For Zn2CdS3 (I-4m2) we search for the biaxial strain in the (001) plane that gives a strain normal to the plane of 2.32 % within 0.20 %. Each run is a PBE calculation in Quantum ESPRESSO. Runs are possible only at -2, -1, +1 and +2 %.

The first run, at +2 %, gives −2.46 %. The value so far is too low. Since a crystal that is stretched in a plane usually gets thinner across it, the next setting to try is −1 %, which gives 1.20 %.

From the last two runs, a straight line predicts the target at roughly −1.9 %. The nearest setting on offer is −2 %. It yields 2.37 %. That is within the tolerance, so the search ends here.

To keep the record complete, every run described above appears in the table below, earliest first.

| strain (%) | normal strain (%) |
|---|---|
| 2 | −2.46 |
| −1 | 1.20 |
| −2 | 2.37 |